For LiZnP (half-Heusler) I look for the share of P replaced by Sb at which the lattice parameter a comes to 6.16 Å, within 0.03 Å, using PBEsol calculations in SIESTA. My calculations are limited to the following settings: 0, 25, 50, 75 and 100 %.

To start, I take 25 % and get 5.85 Å.

That is too low, and a single run does not tell me which way to go, so I try 0 % next. This gives 5.69 Å.

A linear estimate based on the last two runs points to about 73 %. At 75 %, the nearest available setting, the result is 6.15 Å.

This is close enough to the target of 6.16 Å, and the search ends after three runs.